The aim here is a density of 5.853 g/cm³ for Mo4Se3S5 (P3m1), to within 0.010 g/cm³, by adjusting the biaxial strain in the (0001) plane. Each trial is a calculation with PBE+D3(BJ) in the unnamed plane-wave code. Only the following settings can be computed: -1, 0, +1 and +2 %.

Starting at +2 %, the calculation returns 5.758 g/cm³.

The value so far is too low. Since stretching a crystal usually lowers its density, the next setting to try is 0 %, on the side this points to. It gives 5.948 g/cm³.

Following a straight line through the latest two runs leads to roughly +1.0 %. At +1 %, the closest setting, the value is 5.852 g/cm³.

With this, the target of 5.853 g/cm³ is met within the tolerance, and no further runs are needed.

The table below lists every run described above, in the order in which it was carried out.

```
strain (%)  density (g/cm³)
2                     5.758
0                     5.948
1                     5.852
```